Selecting among crystals that contain iron by density

The search covers 14 crystals that contain iron and stops at one whose density is 11.4 g/cm³, within 0.4 g/cm³. Calculations use PBEsol in VASP, one candidate per run. The mean atomic mass of each candidate is already known and is listed below.

| candidate | structure | mean atomic mass (u) |
|---|---|---|
| V6FeNi | Pm-3 | 52.5 |
| Fe2S3O12 | R-3 | 23.5 |
| Fe2CoPt2Ir3 | Pmm2 | 142.2 |
| FePtB | Ima2 | 87.2 |
| ZnFe2Ru | Heusler | 69.5 |
| Li2FeP2S6 | P312 | 29.5 |
| Fe5Co2NiPt2 | P4/mmm | 84.6 |
| Fe3Co2Pt | P4/mmm | 80.1 |
| Fe3Co | R-3m | 56.6 |
| MnFe | CsCl type | 55.4 |
| Fe5Ni2Pt3 | P4/mmm | 98.2 |
| La2CrFeO6 | R-3 | 48.2 |
| FeNiSe2 | P-3m1 | 68.1 |
| Nb3VFe4Sb4 | P-43m | 86.7 |

In crystals that contain iron, the density is mostly higher when the mean atomic mass is higher, as earlier results show. The search uses this trend to pick candidates.

The first run, for Fe3Co, yields a density of 8.6 g/cm³.

Since the value is below the target, a crystal with a higher mean atomic mass is chosen next. This is Fe5Co2NiPt2, at 84.6 u, and it gives 11.8 g/cm³.

The result is close enough to the target, and the search stops at this crystal.